# A screen of crystals that contain germanium for a given band gap

Here we have 9 crystals that contain germanium. We want one whose band gap is 4.1 eV, give or take 0.2 eV. The runs use HSE06 in VASP 6.6.1, one candidate at a time. The crystal structures were relaxed beforehand with r2SCAN. Each candidate's mean atomic mass is known in advance. It is listed below.

| candidate | structure | mean atomic mass (u) |
|---|---|---|
| Ge2SnN4 | R3m | 45.7 |
| Si10GeSn | Pm | 39.3 |
| MgGeSb2 | R-3m | 85.1 |
| GePbP2 | I-42d | 85.4 |
| Li2GeO3 | Cmc2_1 | 22.4 |
| MgAg2GeSe4 | I-42m | 78.6 |
| Cd2Ge2Br3N3 | R3 | 65.2 |
| GeO2 | C2/c | 34.9 |
| Ge2SnO6 | C222 | 40.0 |

We choose the next candidate with a rule from earlier results. For crystals that contain germanium, the band gap is mostly smaller when the mean atomic mass is higher.

The first candidate is GeO2. Its band gap comes out as 5.6 eV. This is too high. So we pick a crystal with a higher mean atomic mass: Ge2SnN4, with 45.7 u. It gives 2.3 eV. Linear estimate puts the mean atomic mass at about 39.8 u, so Ge2SnO6 (40.0 u) is next. It gives 4.5 eV. The search is over, and it found nothing. By the results and the search rule, the mean atomic mass of the wanted crystal should be between 40.0 u and 45.7 u. No untried candidate has a value there. The best result was that of Ge2SnO6, which gave 4.5 eV.